# Finding the biaxial strain in the (001) plane that gives CdZnS2 (P-4m2) the wanted longitudinal speed of sound

This search concerns CdZnS2 (P-4m2). We want the biaxial strain in the (001) plane at which its longitudinal speed of sound is 4.742 km/s, within 0.003 km/s. All runs use PBEsol in Quantum ESPRESSO. Only the settings -2.4, -1.2, 0, +1.2 and +2.4 % can be used for the runs.

The search starts at 0 %, with a result of 4.710 km/s. This is too low. One run does not show which way to go. So we make a second run at −2.4 %. It gives 4.750 km/s. Between −2.4 % and 0 % the target must be crossed. So the next run is at −1.2 %. This gives 4.743 km/s. This lies within the tolerance. The search took three runs.